The candidates are 10 crystals of space group R3m that contain carbon. The goal is a transverse speed of sound of 3.189 km/s, within 0.060 km/s. Each candidate is calculated separately with MACE-MPA-0 in MACE 0.3.16.

Earlier calculations provide the starting data. The table lists the volume per atom for each candidate.

```
candidate	volume per atom (Å³)
HfWSnC	15.98
HfTaSiC	14.72
ZrHf4PC4	13.58
WGeC2	12.44
ZrVC2	13.85
NbSi6C7	11.14
ZrNbSiC	15.32
HfNbSiC	14.97
TiNbSiC	13.70
HfVSiC	13.72
```

Earlier results cover crystals of space group R3m that contain carbon. They show that a larger volume per atom mostly comes with a lower transverse speed of sound. The workflow uses this to pick candidates.

Candidate one is ZrHf4PC4. It yields 3.684 km/s. The result lies above the target. The search moves to a larger volume per atom. The next candidate is ZrVC2, with 13.85 Å³. It yields 3.221 km/s. This crystal is the one that was looked for. The search ends here.